Search for the strain along [010] under uniaxial stress that gives Mo5SiB2 (I4/mcm) the wanted volume per atom

Using GPAW 26.7.0 with PBEsol, a series of runs for Mo5SiB2 (I4/mcm) was made to locate the strain along [010] under uniaxial stress that gives a volume per atom of 12.386 Å³ to within 0.005 Å³. Only the settings -0.75, 0, +0.75 and +1.5 % were accessible in the calculations.

A value of 12.422 Å³ is obtained in the first run, at +0.75 %.

It is known that stretching a crystal usually gives it more volume. With the current value too high, -0.75 % is chosen next and yields 12.354 Å³.

Joining the last two runs by a straight line gives an estimate of about -0.04 %, and the closest setting that can be used, 0 %, gives 12.389 Å³.

Since this is within the tolerance, no further runs are needed, and the search is complete after three runs.